**LaZrNO2 (Pmma): pressure required for a target volume per atom**

The pressure is sought at which LaZrNO2 (Pmma) has a volume per atom of 13.99 Å³, within 0.04 Å³, using calculations with PBEsol in VASP 6.6.1. Runs could be performed at 0, 2.5, 5 and 10 GPa and at no other settings.

The initial run at 0 GPa yields 14.17 Å³. Since pressure lowers the volume per atom and the present value is too high, 2.5 GPa is the natural next setting. It yields 13.97 Å³. This falls within the tolerance, which concludes the search. An interpolation between the runs places exactly 13.99 Å³ at about 2.25 GPa.